# Finding a crystal with a given volume per atom among crystals that contain phosphorus

The question here is which of 14 crystals that contain phosphorus has a volume per atom of 12.8 Å³, to within 0.7 Å³. We calculate the volume per atom for one candidate at a time with LDA in CP2K 2026.2.

Below, each candidate is listed with its known mean atomic mass.

```
candidate   structure  mean atomic mass (u)
In4As3P         P-43m                 89.38
Al6AsP5          P3m1                 32.64
BiP2           P2_1/m                 90.31
AlB2PN2         P-6m2                 17.93
GaIn5As3P3         Cm                 80.13
Al2In2As3P        R3m                 67.42
In3BAs2P2        Pmm2                 70.88
Mn2P           I4/mcm                 46.95
GaIn2Bi2P       I-4m2                124.72
AlIn5P2N4          Cm                 59.92
GaIn3P4          Amm2                 67.26
Mo2AsP          P-6m2                 74.45
B2PN           P4/mmm                 16.65
GaInBiP          Pmm2                106.12
```

The choice is guided by earlier results for crystals that contain phosphorus, in which candidates with a higher mean atomic mass mostly have a larger volume per atom.

The search begins with Al2In2As3P, giving 24.2 Å³. Too high, then, so we look for a lower mean atomic mass and pick B2PN (16.65 u). The result is 7.9 Å³. The last two results, taken on a straight line, reach the target at a mean atomic mass of approximately 31.91 u. The candidate closest to this value is Al6AsP5 (32.64 u), for which the result is 20.4 Å³. From a straight line through the last two results, the mean atomic mass we want is about 22.92 u. The nearest remaining candidate is AlB2PN2 (17.93 u), giving 12.6 Å³. The result meets the target of 12.8 Å³, so this is the crystal we wanted.